Which of the films with (100) faces that contain copper has the wanted surface energy

Which of 11 films with (100) faces that contain copper has a surface energy of 1.558 J/m², within 0.030 J/m²? We calculate the surface energy for one candidate at a time, using EAM in LAMMPS 22 Jul 2025. The following table gives the mean nearest-neighbour distance of every candidate, taken from earlier calculations.

```
candidate     crystal structure    film  mean nearest-neighbour distance (Å)
Al5Cu(100)                 Cmmm   5.9 Å                               2.6326
CuAu(100)                  Pmmn   8.4 Å                               2.5649
CoCu(100)                  C2/m  16.5 Å                               2.5019
AlCu5(100)                 C2/m   6.3 Å                               2.5480
Al2CuAg(100)               Imm2   4.4 Å                               2.6564
NiCu(100)                  C2/m   9.9 Å                               2.4844
Al4Cu3(100)                C2/m  13.0 Å                               2.5523
Al4CuPt(100)               I422  12.3 Å                               2.5967
CoCu4(100)                 C2/m   7.3 Å                               2.4887
TiAl2Cu(100)               Imm2   5.5 Å                               2.6752
Ni2Cu3(100)                C2/m   3.6 Å                               2.4690
```

Among films with (100) faces that contain copper, a larger mean nearest-neighbour distance mostly goes with a lower surface energy. This is known from earlier results. It guided my choice.

1. Our first candidate is CoCu4(100), with a calculated surface energy of 1.803 J/m².
2. That value is too high. We move to a larger mean nearest-neighbour distance and take AlCu5(100), whose mean nearest-neighbour distance is 2.5480 Å. The result is 1.304 J/m².
3. Fitting a straight line to the last two results, we expect the target at a mean nearest-neighbour distance of about 2.5178 Å. The best match left is CoCu(100), with 2.5019 Å. This gives 1.691 J/m².

At this point no candidate is left to try in the expected range. The search rule and the earlier results put the mean nearest-neighbour distance of the wanted crystal between 2.5019 Å and 2.5480 Å. The closest we found was CoCu(100), at 1.691 J/m². The search ends without a crystal that fits.